## Pressure needed for a given lattice parameter c in GaN (wurtzite)

This entry records a search for the pressure at which GaN (wurtzite) attains a lattice parameter c of 5.214 Å to within 0.003 Å, using PBE in VASP 6.6.1. Calculations for this entry are available only at 0, 1.5, 3, 4.5 and 6 GPa.

A first calculation at 0 GPa returns 5.243 Å.

Given that pressure usually shortens the lattice parameters, a result that is too high calls for a move toward 1.5 GPa. The run there gives 5.228 Å.

By a linear estimate from the last two runs, the target should lie near 2.9 GPa. Using the closest available setting, 3 GPa, gives 5.214 Å.

This meets the target of 5.214 Å within the tolerance, and the search is complete.